Here the question is which of 13 crystals with the fcc structure gives a longitudinal speed of sound of 5.063 km/s. A deviation of 0.100 km/s is allowed. The longitudinal speed of sound is calculated candidate by candidate, using PET-MAD-S 1.6 in UPET 0.3.1. We start from known values. Earlier calculations give the volume per atom of all candidates, listed here.

| candidate | volume per atom (Å³) |
|---|---|
| Sc | 25.38 |
| Re | 14.74 |
| Ru | 13.59 |
| Ti | 17.73 |
| Au | 17.82 |
| Ag | 17.46 |
| Y | 33.29 |
| Zr | 23.63 |
| Rh | 13.75 |
| Hf | 22.48 |
| Fe | 9.82 |
| Pt | 15.42 |
| Cu | 11.46 |

Earlier results cover crystals with the fcc structure. In them, the longitudinal speed of sound is mostly lower where the volume per atom is larger. This helps decide which candidate to try.

The search begins with Ag. The longitudinal speed of sound is 3.477 km/s. Too low. The next candidate needs a smaller volume per atom. That is Fe, at 9.82 Å³. Its result is 6.878 km/s. A linear estimate points to a volume per atom of roughly 13.90 Å³. Of the remaining crystals, Rh is closest, with 13.75 Å³. The calculation gives 5.916 km/s. Too high. The next candidate needs a larger volume per atom. That is Pt, at 15.42 Å³. Its result is 3.471 km/s. Use a straight line through the two latest results. It suggests a volume per atom of about 14.33 Å³. The nearest candidate left is Re, at 14.74 Å³. It gives 5.131 km/s. This is the crystal we were looking for.